The minimum optical phonon frequency of YSn3 (Fm-3m) depends on the pressure. We look for the setting that gives 76.52 cm⁻¹, within 0.60 cm⁻¹. Each run uses PET-OMat-S in UPET. We can run the calculation only at 0, 1, 2 and 3 GPa.

The search starts at 2 GPa, with a result of 72.99 cm⁻¹. The result lies too low. A single run cannot show the trend. We test 1 GPa and get 68.85 cm⁻¹. A straight line through the last two runs reaches the target at about 2.9 GPa. The nearest available setting is 3 GPa. It gives 76.88 cm⁻¹. This is close enough. We end the search here.